Using the unnamed code and PBEsol, the band gap of 10 films that contain gallium is calculated candidate by candidate until one reaches 3.4 eV within 0.1 eV. The mean nearest-neighbour distance of each candidate is known from earlier calculations and is listed in the table below.

```
candidate          crystal structure                    film  mean nearest-neighbour distance (Å)
Al5GaN6(10-10)                  P31m                   4.7 Å                               1.8294
Ga5InP6(010)                      Cm                  17.5 Å                               2.3568
MnGaNi2(100)                       –  8 Å, Mn at the surface                               2.4409
Al3GaO6(11-20)                   R-3                   4.9 Å                               1.7842
Ga3In3Sb2As4(010)                 Cm                  12.8 Å                               2.5353
HfTiGa2As2(100)                   C2                   6.7 Å                               2.6418
GaInO3(0001)                     R-3                  14.1 Å                               1.9858
Al2GaInP4(11-20)                 R3m                   5.9 Å                               2.3628
Ga4Ru3(001)                     C2/m                   9.6 Å                               2.4696
AlGa4P2N3(11-20)                 R3m                   3.4 Å                               1.9579
```

Since earlier results for films that contain gallium show that a larger mean nearest-neighbour distance mostly comes with a smaller band gap, the mean nearest-neighbour distance serves as a guide.

A first calculation on Al5GaN6(10-10) returns 2.0 eV. As the value falls short of the target, the next candidate should have a smaller mean nearest-neighbour distance. This is Al3GaO6(11-20), at 1.7842 Å, which gives 3.4 eV. Since this crystal meets the target, the search is complete after two runs.